**The minimum direct gap of crystals that contain indium and the choice of a crystal**

Among 11 crystals that contain indium, one with a minimum direct gap of 1.65 eV, within 0.07 eV, is sought. Candidates are calculated one at a time with LAK in VASP 6.6.1. The calculations start from structures relaxed earlier with PBE. The candidates and their known mean atomic mass are these:

| candidate | mean atomic mass (u) |
|---|---|
| In2O3 (Pbcn) | 56 |
| Sc3InO6 (R3) | 35 |
| KIn2AgSe4 (I-4) | 87 |
| Sc2InN3 (I4/mmm) | 41 |
| InPb2BiO6 (Fm-3m) | 83 |
| GaInCu2O4 (P2/m) | 47 |
| CaIn2AsP (P6_3mc) | 75 |
| In3B5N8 (C2) | 32 |
| ScAl2InN4 (P2/m) | 34 |
| Al2InSbAs2 (Cm) | 73 |
| LiInBr2 (P4/mmm) | 70 |

Among crystals that contain indium, a higher mean atomic mass has mostly come with a smaller minimum direct gap in earlier results, which guides the selection.

The search starts with InPb2BiO6, which gives 0.30 eV. The result is too low, which points to a lower mean atomic mass. The next candidate is therefore In2O3, with a mean atomic mass of 56 u, and it gives 1.63 eV. The crystal sought is thus found, its value meeting the target of 1.65 eV within the tolerance.